## Selection of sheets that contain antimony by interlayer binding energy

Which of 12 sheets that contain antimony has an interlayer binding energy of 0.257 J/m², within a tolerance of 0.009 J/m²? To answer this, the interlayer binding energy is computed for each candidate in turn with PBE+D3(BJ) in GPAW.

Previous calculations have established the layer spacing of each candidate, and these values are summarized in the table.

| candidate | form | layer spacing (Å) |
|---|---|---|
| BiSbSe3 | parallel, Se over Sb | 9.786 |
| ScSbTe2Se | turned 180°, Te over Sc | 9.969 |
| Sb2Te2Se | parallel, Se over a deeper Te | 9.774 |
| SbAsTeSe2 | turned 180°, Se over Se | 10.441 |
| NbSbC2 | turned 180°, Sb over Sb | 6.882 |
| Sb2TeSe2 | turned 180°, Se over Sb | 9.734 |
| BiSbTe3 | parallel, Te over Te | 11.227 |
| BiSbTe2Se | parallel, Te over Se | 9.896 |
| BiSbTe2S | turned 180°, Te over S | 9.884 |
| BiSbTeSe2 | turned 180°, Se over Sb | 9.824 |
| GaSbSe2S | parallel, Se over Se | 9.069 |
| ScGeSbSe4 | parallel, Se over Se | 13.418 |

For sheets that contain antimony, the interlayer binding energy has been found in most cases to decrease as the layer spacing increases, which informs the selection of the next candidate.

The initial candidate, BiSbTeSe2, gives a value of 0.389 J/m².

As the result is too high, ScGeSbSe4 is chosen next, its layer spacing of 13.418 Å being larger. It produces 0.261 J/m².

With this value the search is complete, as this crystal meets the requirement.